MoP (WC type): the biaxial strain in the (10-10) plane at which a target in-plane stress is reached

This page records a search for the biaxial strain in the (10-10) plane that gives MoP (WC type) an in-plane stress of -9.34 GPa, within 0.90 GPa. All runs were made with PBE in VASP 6.6.1. Only the settings -2, -1, +1 and +2 % can be used for the runs.

First, +1 % is tried. This gives 4.41 GPa.

It is known that more stretching needs more tensile stress. With the current value too high, the search was therefore moved to -1 %, which gave -4.66 GPa.

The last two runs are joined by a straight line, which meets the target at about -2.0 %. The nearest setting, -2 %, gives -9.51 GPa.

Since the tolerance is satisfied, the search stops at this point, after three runs.